The target is a volume per atom of 13.551 Å³ for SrCuO2 (Cmcm), within 0.006 Å³. The setting to vary is the strain along [010] under uniaxial stress. Each run uses r2SCAN in the unnamed plane-wave code. The available settings are -2, -1, 0, +1 and +2 %, and no others.

First run: 0 %. Result: 13.481 Å³.

The result is too low. Recall that stretching a crystal usually gives it more volume. We therefore try +1 % and get 13.513 Å³.

From the last two runs, a straight line puts the target at about +2.2 %. The nearest setting is +2 %. There we get 13.550 Å³.

The result is close enough to 13.551 Å³. The search ends after three runs.